Calculations with GPAW, using HSE06@PBE, are performed candidate by candidate in order to find which of 9 crystals that contain tin has a band gap of 2.62 eV, within 0.09 eV. All structures had been relaxed beforehand at the PBE level. Each candidate's mean atomic mass is known from the outset and appears in the table that follows.

```
candidate                   mean atomic mass (u)
SiGe2SnO8 (Pm)                              35.0
LaNbSn2O6 (C2/m)                            56.5
TaSn2SbO6 (I4/m)                            63.6
MgZn5Sn2Te8 (P3m1)                         100.6
Mg4SiSnO8 (C2/m)                            26.6
Si2GeSn (P-4m2)                             61.9
RbSnBr3 (cubic perovskite)                  88.8
Si8GeSnC10 (C222)                           26.8
SnPbO3 (R32)                                74.8
```

Which candidate to try is decided with reference to crystals that contain tin, for which earlier work shows that a higher mean atomic mass is mostly accompanied by a smaller band gap.

1. The calculation for SiGe2SnO8, the first candidate, yields 3.21 eV.
2. The next candidate, LaNbSn2O6, has a higher mean atomic mass, namely 56.5 u, since the last result was too high. Its value is 2.57 eV.

This is the crystal that was sought, and the search ends after two runs.